At which pressure does ZrRu3C (Pm-3m) have a lattice parameter a of 4.020 Å, within 0.001 Å? This is determined with PBEsol calculations in Quantum ESPRESSO. The answer must come from runs at 0, 2, 4 and 6 GPa, since these are the only settings that can be computed.

Run 1 is at 0 GPa: 4.047 Å.

The value is too high. Since pressure usually shortens the lattice parameters, the next run uses 4 GPa, which gives 4.028 Å.

A straight-line estimate gives about 5.7 GPa. The nearest setting, 6 GPa, yields 4.020 Å.

With this result inside the tolerance, the search ends. It took three runs.